This workflow searches 13 crystals that contain indium for an effective electron mass of 0.579 mₑ, accepting results within 0.020 mₑ. Each candidate is calculated in turn with PBEsol in VASP. Each candidate's band gap has already been calculated. The values are summarised in the table below.

\begin{tabular}{lrr}
\hline
candidate & structure & band gap (eV) \\
\hline
Al3InCd2O8 & Cm & 1.202 \\
YSc4In2N7 & R3m & 0.680 \\
Sc2AlInN4 & Cm & 1.246 \\
Al2In5N7 & C2 & 0.543 \\
ScAl2InO6 & P-3m1 & 2.900 \\
YSc2In2N5 & C2/c & 1.509 \\
Al3InSn2O8 & Cm & 1.229 \\
AlIn4SbAs2P2 & C2 & 0.340 \\
InAsO4 & I4\_1/a & 1.358 \\
Al2InCu3O6 & C2/m & 1.323 \\
Al5InSbAs3P2 & Cm & 0.738 \\
AlGaIn2O6 & Pm & 1.274 \\
Al2Ga5InSb2P6 & Fmm2 & 0.620 \\
\hline
\end{tabular}

The choice of candidate is guided by earlier results for crystals that contain indium: in these, the band gap and effective electron mass mostly rise together, so a larger band gap points to a larger effective electron mass.

For the first candidate, AlIn4SbAs2P2, the result is 0.032 mₑ.

Since the value is too low, YSc2In2N5 is tried next because of its larger band gap of 1.509 eV. Its result is 0.697 mₑ.

Drawing a straight line through the two most recent results points to a band gap near 1.302 eV. We therefore try Al2InCu3O6 (1.323 eV) and obtain 0.593 mₑ.

As this falls within the tolerance, the search ends with this crystal after three runs.